Which of 14 crystals that contain niobium reaches a longitudinal speed of sound of 4.602 km/s, within 0.100 km/s? We answer by computing candidates in turn with PET-OMAD-S in UPET.

Previous calculations provide the mean nearest-neighbour distance for all candidates. The table below collects them.

| candidate | structure | mean nearest-neighbour distance (Å) |
|---|---|---|
| TaNbMo2As8 | P1 | 2.57 |
| TiTaNbN3 | Amm2 | 2.17 |
| Ta3Nb4N7 | C2/m | 2.16 |
| Ta2NbCN2 | P-6m2 | 2.22 |
| Ta2Nb3WC6 | C2/m | 2.20 |
| Nb2Ge2SnC | I-4m2 | 2.35 |
| NbAlRu2 | Heusler | 2.65 |
| Nb2V2CN3 | P4mm | 2.07 |
| NbCu | P4/mmm | 2.74 |
| TaNb5C6 | P-6m2 | 2.25 |
| Ba2NbAlO6 | Fm-3m | 2.14 |
| Ta2NbW2C5 | C2/m | 2.17 |
| Nb2Ag | Fmmm | 2.77 |
| NbAlC2 | P6_3mc | 2.02 |

Previous results on crystals that contain niobium indicate that the longitudinal speed of sound is mostly lower where the mean nearest-neighbour distance is larger. The search relies on this trend.

The first candidate is NbCu. Its longitudinal speed of sound comes out as 5.133 km/s.

Since the value is above the target, we try Nb2Ag, with a larger mean nearest-neighbour distance of 2.77 Å. This gives 4.603 km/s.

With this result inside the tolerance, the search identifies this crystal and stops.